### How the biaxial strain in the (110) plane can be chosen to give PbTiO3 (I4/m) a set band gap

Our aim is to find the biaxial strain in the (110) plane at which PbTiO3 (I4/m) has a band gap of 2.52 eV, within 0.01 eV. To this end we carry out a series of PBE calculations in the unnamed plane-wave code. The calculations, however, can be carried out only at -2.25, -1.5, -0.75 and 0 %, so any answer has to come from among these settings.

At 0 %, the first calculation gives a value of 2.42 eV.

The first run was made at one end of the range of settings, and its value came out too low. Only settings on one side of it are left to try, so we turn next to -1.5 %, which gives 2.49 eV.

The straight line through the two most recent runs crosses the target at about -2.14 %. Taking the closest available setting, -2.25 %, we find 2.52 eV.

The target is met at -2.25 % with 2.52 eV, and the search has taken three runs.